This section searches 13 point defects in crystals that contain oxygen for a change in volume per atom of 7.4 %, with a tolerance of 0.4 %. The calculations use PBEsol in the unnamed code and proceed candidate by candidate. Earlier calculations give the distance to the site's neighbours of every candidate. These values are collected in the following table.

```
candidate,crystal structure,defect,mean distance to neighbours (Å)
TaIrO4,Pmn2_1,"Ti-doped, cell of 24 atoms",2.010
AlGa2InO6,Cm,"Co-doped, cell of 30 atoms",1.857
ScVO4,I4_1/amd,"Nb-doped, cell of 36 atoms",1.827
MgBi2O6,P4_2/mnm,12.5% As,1.892
KLiTaNbO6,R3,"Sr-doped, cell of 40 atoms",2.749
Zr3Ti2Pb5O15,Cm,"Al-doped, cell of 25 atoms",1.851
In2CuO4,spinel,"Co-doped, cell of 28 atoms",1.924
Mg4ZnO5,Immm,"F-doped, cell of 50 atoms",2.244
SrCu2O3,Cmmm,"Au-doped, cell of 36 atoms",2.024
WPb2O5,C2/m,"V-doped, cell of 32 atoms",1.722
Ca2SnO4,Pbam,"Au-doped, cell of 28 atoms",2.146
Sr3SiO,Pnma,25% P,2.821
SrSO3,P2_1/m,"B-doped, cell of 30 atoms",1.371
```

In earlier results for point defects in crystals that contain oxygen, the distance to the site's neighbours and the change in volume per atom mostly rise together, so a larger distance to the site's neighbours points to a larger change in volume per atom. This rule informs the choice.

1. For Ti-doped TaIrO4, the first candidate, the calculation yields -1.4 %.
2. Too low a result points to a crystal with a larger distance to the site's neighbours. The choice is Sr3SiO with 25% P, with 2.821 Å. It yields 9.2 %.
3. By a linear estimate from the last two results, the target corresponds to a distance to the site's neighbours near 2.683 Å. The closest remaining candidate is Sr-doped KLiTaNbO6 (2.749 Å), which yields -0.8 %.

The rule that guided the search, together with the results obtained, points to a distance to the site's neighbours between 2.749 Å and 2.821 Å. No candidate that remains untried has a distance to the site's neighbours in this range. The search therefore ends here without a result. Of the crystals computed, Sr3SiO with 25% P came closest, with 9.2 %.